Which biaxial strain in the (001) plane gives BaAl4 (I4/mmm) a volume per atom of 24.602 Å³, within 0.060 Å³? Runs with SevenNet-l3i5 in SevenNet settle this. The available settings are 0, +1.5, +3 and +4.5 %. Runs cannot be performed anywhere else.

Starting at 0 %, the calculation gives 23.779 Å³.

The value so far is too low. Since stretching a crystal usually gives it more volume, the next setting to try is +3 %, which gives 24.569 Å³.

This falls within the tolerance, which ends the search.